Using PBEsol in the unnamed plane-wave code, the maximum zone-centre phonon frequency without LO shift of 13 crystals that contain yttrium is calculated one at a time until one comes to 601.75 cm⁻¹, within 10.00 cm⁻¹.

The mean atomic mass of each candidate is already known and is listed below.

| candidate | mean atomic mass (u) |
|---|---|
| Y3CuN (Pm-3m) | 68.9 |
| RbYSeO (Pmm2) | 67.3 |
| YMnSi (P4/nmm) | 57.3 |
| YScN2 (C2/m) | 40.5 |
| YNbC2 (R-3m) | 51.5 |
| YMgGaSnN4 (Pm) | 44.7 |
| LaYO3 (P-6m2) | 55.2 |
| Y5GaN6 (P-6m2) | 49.9 |
| YNbN2 (P6_3/mmc) | 52.5 |
| LaLuY2O6 (Pm) | 58.8 |
| YSb (rock salt) | 105.3 |
| YGaO3 (C2/m) | 41.3 |
| YAl3O6 (R3) | 26.6 |

Among crystals that contain yttrium, a higher mean atomic mass has mostly gone with a lower maximum zone-centre phonon frequency without LO shift in earlier results. That helped decide which candidate to try. First came YAl3O6. Its maximum zone-centre phonon frequency without LO shift came out at 740.85 cm⁻¹. The value is too high, so the next choice was YGaO3, whose mean atomic mass is higher at 41.3 u. It came out at 666.97 cm⁻¹. The linear estimate from the last two results is a mean atomic mass of about 54.3 u. The remaining candidate nearest to that is LaYO3, at 55.2 u, and it gave 607.81 cm⁻¹. Since that is close enough to 601.75 cm⁻¹, this crystal is the one the search was meant to find, and the search ends after three runs.